Here we have 14 crystals that contain tin, and we want the one whose density is 5.9 g/cm³, within 0.1 g/cm³. We'll compute density candidate by candidate with rigid-ion Morse in LAMMPS 22 Jul 2025. We start from the mean atomic mass of each candidate, which is already known:

| candidate | mean atomic mass (u) |
|---|---|
| BaSrZrSnO6 (P4/nmm) | 53 |
| Ba3Ti2SnO9 (P4/mmm) | 51 |
| Sr2ZrSnO6 (P4/mbm) | 48 |
| BaSrTiSnO6 (Pmmm) | 49 |
| Si3SnO8 (Fmm2) | 28 |
| Zr2SiSnO8 (P-1) | 38 |
| SnO2 (P4_2/mnm) | 50 |
| BaSrZrSnO6 (F-43m) | 53 |
| Ca2TiSnO6 (R3) | 34 |
| BaSrZrSnO6 (Pmmm) | 53 |
| Li8GeSnO8 (Amm2) | 21 |
| ZrTiSiSnO8 (P-1) | 34 |
| SnSiO4 (Immm) | 35 |
| MgZnSnO4 (Imma) | 39 |

In crystals that contain tin, the trend from earlier results is that the density is mostly higher where the mean atomic mass is higher. We'll let that guide the choice. We begin with BaSrZrSnO6 (F-43m) and get a density of 6.2 g/cm³. Too high. Next is SnO2, whose mean atomic mass is lower at 50 u, and it gives 7.0 g/cm³. So SnO2 took us further from the target, even though mean atomic mass said otherwise. Mean atomic mass is only a rough guide, and the search continues. Since the result is above the target, we pick MgZnSnO4 with its lower mean atomic mass of 39 u. That gives 5.7 g/cm³. This is too low. A crystal with a higher mean atomic mass is next. This is Sr2ZrSnO6, with a mean atomic mass of 48 u. It gives 5.8 g/cm³. So this is the crystal we were looking for.